Locating a given density among crystals of four elements

Out of 16 crystals of four elements, the search looks for one with a density of 10.17 g/cm³ ± 0.30 g/cm³. Each candidate is calculated in turn with PBEsol in GPAW.

The following table gives the known mean atomic mass for all candidates.

\begin{tabular}{lrr}
\hline
candidate & structure & mean atomic mass (u) \\
\hline
Y2CuAgO4 & P-6m2 & 51.65 \\
Mg2Cd2SeS3 & P3m1 & 56.07 \\
Au2SnBi2Sb & Pmm2 & 175.39 \\
Na2Li2TeSe3 & P3m1 & 53.05 \\
CdSnAsP & I2\_12\_12\_1 & 84.25 \\
K2MgNiF6 & P4/mmm & 27.52 \\
Sr4Ca4GeSn3 & Pm & 78.30 \\
SiGe2SnO8 & Imm2 & 35.00 \\
Zn2AuPtGe2 & R3m & 111.34 \\
Al2GaSbAs2 & Imm2 & 65.88 \\
MgGeSeS & R3m & 51.99 \\
ZrTa3Si3Ge & Pm & 98.87 \\
SrCaMg2O8 & P-1 & 25.36 \\
TiTaAl2C4 & C2/m & 41.35 \\
In2GeTe2S2 & I-4m2 & 88.80 \\
ScTaZnPt & P4mm & 121.59 \\
\hline
\end{tabular}

For crystals of four elements, earlier results indicate that mean atomic mass and density mostly rise together. Candidates with a higher mean atomic mass are therefore expected to have a higher density. Calculated first, ScTaZnPt has a density of 12.07 g/cm³. As the result exceeds the target, the next candidate should have a lower mean atomic mass. ZrTa3Si3Ge, with 98.87 u, yields 10.36 g/cm³. The result is close enough to 10.17 g/cm³, so this is the crystal that was looked for. The search took two runs.